**Share of As replaced by P as a route to a target lattice parameter a in Ga5InSb3As3 (Cm)**

For Ga5InSb3As3 (Cm), the aim is a lattice parameter a of 13.88 Å, within 0.02 Å, and the share of As replaced by P needed for it is sought through calculations with PBE in VASP. Runs could be performed at 0, 33.3, 66.7 and 100 % and at no other settings.

The first run, at 33.3 %, gives 14.11 Å. This is too high, and one run does not show which way to go, so a second run is made at 0 %. It gives 14.21 Å. Going the other way to 100 % gives 13.89 Å, since the last step led away from the target. That result is within the tolerance, and no further runs were needed.

Below, each of the runs described in this section is listed in the order in which it was made.

| share replaced (%) | a (Å) |
|---|---|
| 33.3 | 14.11 |
| 0 | 14.21 |
| 100 | 13.89 |